The question is which of 11 crystals that contain rhodium has a Sommerfeld coefficient of 1.782 mJ/(K²·mol of atoms), within 0.070 mJ/(K²·mol of atoms). The Sommerfeld coefficient is calculated with PBEsol+DMFT in w2dynamics 1.1.5 on the bands of Quantum ESPRESSO 7.5, for one candidate at a time. The geometry of each crystal was relaxed beforehand, using r2SCAN. The calculations assume a paramagnet at 600 K. The following table collects known values. It lists the maximum instantaneous d-shell moment of each candidate, as found in earlier calculations.

| candidate | max. instantaneous moment of a d shell (μB) |
|---|---|
| AlRh (CsCl type) | 1.119 |
| V3Rh12Sb (Im-3m) | 1.857 |
| In2Rh (antifluorite) | 1.109 |
| RhPb (NiAs type) | 1.143 |
| AlGaRh2 (Heusler) | 1.141 |
| Cr3Rh5 (Amm2) | 2.783 |
| NaLuRhSb (P-43m) | 1.129 |
| PtRhSi (half-Heusler) | 1.160 |
| GaRh (CsCl type) | 1.172 |
| Ta2Al3Rh (P6_3/mmc) | 1.160 |
| V6CoRh (Pm-3) | 1.880 |

Earlier work on crystals that contain rhodium gives a rule. A larger maximum instantaneous d-shell moment mostly means a larger Sommerfeld coefficient. The search follows this rule. The search starts with AlRh. It gives 0.594 mJ/(K²·mol of atoms). The result is too low. The next candidate is GaRh, with a larger maximum instantaneous d-shell moment of 1.172 μB. It gives 0.816 mJ/(K²·mol of atoms). The value is too low. So the search moves to a larger maximum instantaneous d-shell moment. The next candidate is V3Rh12Sb (1.857 μB), which gives 1.805 mJ/(K²·mol of atoms). That matches the target. No further crystal needs to be checked.